The aim is to find which of 10 crystals of space group R3m has a mean nearest-neighbour distance of 2.78 Å, within 0.02 Å. The mean nearest-neighbour distance is calculated for one candidate at a time with PET-OMat-S in UPET. The mean atomic mass of each candidate is already known and is listed below.

\begin{tabular}{lr}
\hline
candidate & mean atomic mass (u) \\
\hline
SrAg4SbP & 96.0 \\
MgCdTe2 & 98.0 \\
La2CeIr9 & 179.0 \\
Si8GeC & 30.9 \\
Ga7Sb3P4 & 69.8 \\
In5Sb4N & 107.5 \\
AlIn4P5 & 64.1 \\
Hf2Nb2N3 & 83.5 \\
TiWPC & 68.7 \\
InBSbAs & 80.6 \\
\hline
\end{tabular}

For crystals of space group R3m, a higher mean atomic mass has in earlier results usually been accompanied by a larger mean nearest-neighbour distance. The next candidate was selected accordingly.

InBSbAs is calculated first and gives 2.33 Å. This result is too low, so a crystal with a higher mean atomic mass is taken next: La2CeIr9, with 179.0 u. It gives 2.77 Å. Its value lies within the tolerance, and it is thus the crystal sought.